**Screening crystals that contain bromine for a wanted density**

The question is which of 12 crystals that contain bromine has a density of 5.904 g/cm³, within 0.100 g/cm³. The density is calculated for one candidate at a time with LDA in Quantum ESPRESSO 7.5. Each candidate's mean atomic mass is known beforehand and shown below.

| candidate | structure | mean atomic mass (u) |
|---|---|---|
| SrCaBrN | P2/m | 55.4 |
| BaSrCuBrO2 | R-3m | 66.7 |
| SrCaAsBr | P4/mmm | 70.6 |
| Mg4AsBrCl4 | Amm2 | 39.4 |
| PbBr2 | Pnma | 122.3 |
| Cs2Tl2Br3F3 | R3m | 97.1 |
| CsPbBr3 | cubic perovskite | 116.0 |
| Na2BrCl | R-3m | 40.3 |
| LiBr2F | P4/mmm | 46.4 |
| SiPb4IBr3 | P-43m | 135.9 |
| CuBr | zinc blende | 71.7 |
| Ca2BrN | R-3m | 43.5 |

Among crystals that contain bromine, the earlier results show a trend: a higher mean atomic mass mostly comes with a higher density. This tells us where to look.

For the first calculation I took LiBr2F. The result is 3.828 g/cm³. Since the result is too low, I moved to a crystal with a higher mean atomic mass, namely Cs2Tl2Br3F3 (97.1 u), which gives 5.976 g/cm³. With this result the crystal counts as a match for 5.904 g/cm³, and no further candidates need to be checked.